## Search for a wanted mean nearest-neighbour distance among crystals that contain oxygen

The goal is a mean nearest-neighbour distance of 1.950 Å, within 0.020 Å, and the candidates are 14 crystals that contain oxygen. Calculations with SevenNet-0+D3(BJ) in SevenNet 0.13.0 are done for one candidate at a time.

Below is a table of the candidates and their known mean atomic mass.

```
candidate	mean atomic mass (u)
TaGaO4 (P2/c)	52
BaTeO3 (P2_1/m)	63
MgZnSiO4 (Cm)	26
LuTaO4 (P2_1)	70
Sb2O3 (Pccn)	58
KCuO (I4/mmm)	40
BaHf2PbO6 (Imm2)	80
SbPO4 (P2_1/m)	36
BaTiO3 (Amm2)	47
SrHf2PbO6 (Imm2)	75
Cs3Na3Br2O2 (Fmmm)	66
SiGeSn2O8 (I-4)	39
Si2GeSnO8 (C2)	31
CdTiO3 (R3c)	42
```

Earlier results for crystals that contain oxygen show that those with a higher mean atomic mass mostly have a larger mean nearest-neighbour distance. This guides the choice of candidates. Starting with BaTiO3, the calculated mean nearest-neighbour distance is 2.076 Å. The result is above the target. We therefore move to a crystal with a lower mean atomic mass, namely SiGeSn2O8 (39 u), which gives 1.795 Å. A linear estimate puts the target at a mean atomic mass of about 43 u. Of the remaining crystals, CdTiO3 comes closest with 42 u, and its calculation gives 1.946 Å. The result lies within the tolerance, which makes this the crystal the search set out to find.